Finding the biaxial strain in the (001) plane that gives Ti3VO8 (Cm) the wanted density

Here we search for the biaxial strain in the (001) plane at which the density of Ti3VO8 (Cm) equals 3.631 g/cm³ to within 0.008 g/cm³, using PET-OMat-S in UPET 0.3.1. Calculations are only available at the following settings: -1, 0, +1 and +2 %.

We start at 0 %, which gives 3.655 g/cm³.

The value so far is too high. Since stretching a crystal usually lowers its density, the next setting to try is +1 %, which gave 3.614 g/cm³.

No available setting meets the target. The neighbouring settings 0 % and +1 % bracket 3.631 g/cm³, yet both miss the tolerance. Of the two, +1 % comes closest at 3.614 g/cm³, and linear interpolation puts the target at about +0.6 %.